Selection of a crystal from crystals that contain arsenic for a set minimum direct gap

A search was made among 13 crystals that contain arsenic for a minimum direct gap of 0.673 eV, within 0.050 eV, with each candidate calculated in turn using r2SCAN in VASP 6.6.1. The crystal structures had been relaxed beforehand with LDA. Values of the mean atomic mass, already known for every candidate, are given in the table below.

| candidate | structure | mean atomic mass (u) |
|---|---|---|
| B3SbAsP | P3m1 | 43.35 |
| Al4Sb2AsP | Ama2 | 57.17 |
| FeAsS | P2_1/c | 54.28 |
| SrAgAs | P6_3/mmc | 90.14 |
| YAlAsP | R3m | 55.45 |
| GaAl3As4 | Cm | 56.29 |
| AlGa5AsP5 | Cm | 50.45 |
| AlGa4As3P2 | R3m | 59.26 |
| Al6Sb2As3P | Pmm2 | 55.10 |
| AlGaSbAs | P3m1 | 73.35 |
| Ga3AlAs4 | Cm | 66.98 |
| Ba3Sn2As4 | P2_1/c | 105.46 |
| Ga2In2As3P | R3m | 78.10 |

In earlier results for crystals that contain arsenic, crystals whose mean atomic mass was higher mostly had a smaller minimum direct gap. Candidates were chosen with this in mind.

The first candidate was GaAl3As4, whose minimum direct gap came out as 1.550 eV. As the value exceeded the target, the next candidate was SrAgAs, whose mean atomic mass was higher at 90.14 u. The result was 0.316 eV. A straight line through the last two results put the target at a mean atomic mass of about 80.35 u. Of the candidates left, Ga2In2As3P came nearest, at 78.10 u, and it gave 0.347 eV. As the value fell short of the target, the next candidate was Ga3AlAs4, whose mean atomic mass was lower at 66.98 u. The result was 1.207 eV. A linear estimate based on the last two results gave a mean atomic mass of about 73.88 u. The candidate AlGaSbAs, with 73.35 u, was closest and resulted in 0.831 eV. After five runs, the search was closed without a result. The rule that guided it, applied to the values already obtained, called for a mean atomic mass between 73.35 u and 78.10 u. No candidate that remained untried fell within these bounds, and the nearest value found was 0.831 eV, for AlGaSbAs.